Question: at which thickness of a film with (11-20) faces does the minimum direct gap of Al2PN (P3m1) reach 1.58 eV, within 0.02 eV? Calculations with LDA in CP2K answer it. The accessible settings are limited to 3.5, 5.2, 6.9 and 8.6 Å.

A first run at 5.2 Å yields 1.61 eV.
Since the value is too high and the direction is not yet known, the next run is at 8.6 Å. It gives 1.13 eV.
The target lies between the results at 5.2 Å and 8.6 Å, so the next run is at 6.9 Å. It gives 1.57 eV.
This matches the target of 1.58 eV within the tolerance, so the search ends after three runs.